We calculate the transverse speed of sound of 10 crystals of space group Pmmm one by one with PET-OMAD-S in UPET until one reaches 0.9 km/s within 0.1 km/s.

We start from the known mean atomic mass of the candidates, listed below.

```
candidate   mean atomic mass (u)
ScHfB4                        44
Al5Ru                         39
CsPbI2Cl                     126
CaZn2SbN                      61
Ti3VSi2Ge2                    49
TiTaAl2                       71
Zn2PdPt                      108
ZrHfTi2Si4                    60
ZrVPd2Si4                     58
Ti2NbVSi4                     44
```

For crystals of space group Pmmm, earlier results link a higher mean atomic mass to a mostly lower transverse speed of sound, and the search relies on this link.

1. We begin with Al5Ru, which gives 3.5 km/s.
2. The result is too high. A higher mean atomic mass points to Zn2PdPt, with 108 u, and the calculation gives 2.2 km/s.
3. The value exceeds the target, so we move to CsPbI2Cl, whose mean atomic mass of 126 u is higher. It gives 0.9 km/s.

This crystal meets the target of 0.9 km/s, and the search stops.